We look for an electron affinity of 5.2 eV, within 0.1 eV, among 12 single layers. Each candidate is calculated in turn with r2SCAN in VASP 6.6.1. All structures used here come from an earlier relaxation with PBE+D3(BJ). Earlier calculations give the following values of band gap for the candidates.

\begin{tabular}{lr}
\hline
candidate & band gap (eV) \\
\hline
WS2 & 2.0 \\
Ta2ZnS4 & 0.4 \\
InAgI4 & 1.0 \\
NiO2 & 1.7 \\
Pd3P2S8 & 2.1 \\
CdMoTeO6 & 3.5 \\
MgCdCl4 & 4.9 \\
GaS & 2.9 \\
CrGeTe3 & 0.5 \\
MgIn2Se4 & 1.3 \\
SbBr3 & 2.8 \\
Hf3Se2S4 & 1.2 \\
\hline
\end{tabular}

In previous results for single layers, the electron affinity is mostly smaller when the band gap is larger. That trend guides which candidate to try. First calculated: SbBr3, giving 4.1 eV. Too low, so a smaller band gap is wanted next. MgIn2Se4, with 1.3 eV, gives 4.3 eV. The value falls short, so the next choice is Ta2ZnS4, with a smaller band gap of 0.4 eV. It comes out at 5.2 eV. So this crystal meets the target 5.2 eV, and no further candidates need to be checked.